Among 15 crystals that contain indium, we look for a mean nearest-neighbour distance of 2.5435 Å, within 0.0300 Å. One candidate at a time, PBE+D3(BJ) calculations in GPAW 26.7.0 give the mean nearest-neighbour distance.

The known mean atomic mass of every candidate appears in the following table.

```
candidate	structure	mean atomic mass (u)
Ga2In2TeSe3	Pm	91.70
GaInSeS	P6_3mc	73.89
GaInCu2Te4	I-4	102.75
AlGa9In2Se3S9	P31m	58.73
Ga7InSe7S	P3m1	74.23
GaInAsN	Pmm2	68.37
GaInN2	R3m	53.14
InSb3Te6	Cm	124.57
VInTe4	P-6m2	112.69
GaIn2Se2S	Cm	81.56
Al3GaIn4Se4S4	Pm	65.88
GaInS2	P6_3mc	62.17
In8Te2Se5S	P3m1	100.04
GaInBiCl	P6_3mc	107.24
GaInTeSe	P-3m1	97.78
```

For crystals that contain indium, earlier results link a higher mean atomic mass to a larger mean nearest-neighbour distance in most cases, and we pick candidates accordingly.

We begin with VInTe4 and obtain a mean nearest-neighbour distance of 2.8451 Å. Too high, so we pick GaIn2Se2S, with a lower mean atomic mass of 81.56 u, and get 2.5261 Å. So this crystal is the one we look for, found after two runs.